The aim is a Fermi velocity of 2.05 ×10⁵ m/s for TiMoN2 (P-6m2), within 0.01 ×10⁵ m/s. The biaxial strain in the (0001) plane required is searched for with LAK in VASP. Structures relaxed previously with PBE were used for these calculations. Calculations are available for -0.8, 0, +0.8 and +1.6 % only.

The search is started at 0 %, which gives 2.22 ×10⁵ m/s. This is too high, and the direction of the required change is not known from one run, so a second run is made at +0.8 %. It gives 2.14 ×10⁵ m/s. Linear estimation from the last two results gives about +1.70 %. At +1.6 %, the nearest setting available, 2.05 ×10⁵ m/s is obtained. This result lies within the tolerance, so no further runs are made.